## Strain along [0001] under uniaxial stress required for a target mean nearest-neighbour distance of Al3Pt2 (P-3m1)

The strain along [0001] under uniaxial stress is sought at which Al3Pt2 (P-3m1) has a mean nearest-neighbour distance of 2.52 Å within 0.01 Å. Each run is an LDA calculation in SIESTA 5.4.2. Calculations are available only at -2.4, -1.2, 0, +1.2 and +2.4 %.

At 0 %, the first result is 2.50 Å.

The current value is too low. It is known that stretching a crystal usually moves its atoms apart, so the search moves to +2.4 % and obtains 2.54 Å.

By a straight line through the last two results, the target lies at about +1.2 %. Run at the nearest setting, +1.2 %: 2.52 Å.

The result is within the tolerance, so the search stops here, after three runs.